Which of the crystals that contain vanadium has the wanted shear modulus?

The question is which of 12 crystals that contain vanadium has a shear modulus of 132 GPa, within 4 GPa. It is answered by calculating the shear modulus of the candidates one by one, with PET-OMAD-S in UPET. Earlier calculations have provided the volume per atom of all candidates. They are collected in the following table.

```
candidate	structure	volume per atom (Å³)
VMo	Cmmm	14.1
Ti5V2C2N5	R3m	9.2
HfVSiGe	Cm	15.5
V4AgBiO12	P-1	14.9
V3B2C	Amm2	9.5
Y2VAsO8	I-4m2	13.2
HfVWC2	R3m	11.8
HfTi2V3N6	C2/m	9.2
Ti3V2N5	R-3m	8.9
TiVW2S8	Cmm2	17.9
TaV4Si3	I4/mcm	13.4
NbVMo2	F-43m	15.2
```

Among crystals that contain vanadium, a larger volume per atom has mostly been found together with a lower shear modulus in earlier results. The search is guided by this rule. The search is started with NbVMo2. Its shear modulus comes out as 59 GPa. The result lies below the target. For this reason HfVWC2 is taken next, as its volume per atom is smaller (11.8 Å³). A value of 123 GPa is obtained. The value is too low. The next candidate is therefore V3B2C, whose volume per atom of 9.5 Å³ is smaller, and 135 GPa is found for it. The crystal that was sought has thus been found.